### A crystal with a chosen band gap among films that contain magnesium

We looked for a crystal among 9 films that contain magnesium whose band gap is 2.77 eV, within 0.10 eV, calculating one candidate at a time using PBEsol in VASP.

For reference, here is the mean nearest-neighbour distance of every candidate, taken from previous calculations.

| candidate | crystal structure | film | mean nearest-neighbour distance (Å) |
|---|---|---|---|
| MgTe3(100) | P-42_1m | 3.9 Å | 2.761 |
| Mg2SiO4(010) | Pbam | 4.4 Å | 1.822 |
| Mg5Au2Rh3(110) | – | 11 Å, Au at the surface | 2.654 |
| Mg2ZnCuO4(001) | – | 12 Å, Cu at the surface | 2.054 |
| MgAu(110) | CsCl type | 4.6 Å | 2.770 |
| MgSiO3(100) | – | 12 Å, O at the surface | 1.711 |
| CaMgSi(11-20) | P-6m2 | 6.9 Å | 2.771 |
| MgSe(11-20) | wurtzite | 6.3 Å | 2.518 |
| Mg5ZnO6(100) | C2/m | 19.0 Å | 2.100 |

Among films that contain magnesium, a larger mean nearest-neighbour distance has mostly gone with a smaller band gap in earlier results, and the search uses this.

Starting with Mg5Au2Rh3(110), the calculated band gap is 0.00 eV. Too low, so we looked for a smaller mean nearest-neighbour distance. The choice is Mg2ZnCuO4(001), whose mean nearest-neighbour distance is 2.054 Å, and the result is 0.00 eV. Since the value is too low, the next candidate should have a smaller mean nearest-neighbour distance. That is MgSiO3(100), at 1.711 Å, and it yields 4.52 eV. A straight-line estimate through the last two results lands at a mean nearest-neighbour distance of about 1.844 Å. Since Mg2SiO4(010), at 1.822 Å, is closest among the rest, it was run next and gave 2.81 eV. That matches the target of 2.77 eV, and the search ends with this crystal.